**Tuning the density of La2Hg3Pt3 (Amm2) by biaxial strain in the (001) plane**

For La2Hg3Pt3 (Amm2), the biaxial strain in the (001) plane that gives a density of 13.60 g/cm³, within 0.01 g/cm³, is sought with PBEsol calculations in CP2K. Available settings for runs: -2.4, -1.6, -0.8 and 0 %, and none in between.

A first calculation at -2.4 % yields 13.76 g/cm³. The current value is too high. As stretching a crystal usually lowers its density, the search steps to -1.6 % and obtains 13.70 g/cm³. A linear estimate from the last two runs puts the target near -0.27 %. The closest setting, 0 %, yields 13.60 g/cm³. That meets the target of 13.60 g/cm³ within tolerance. The search stops here, after three runs.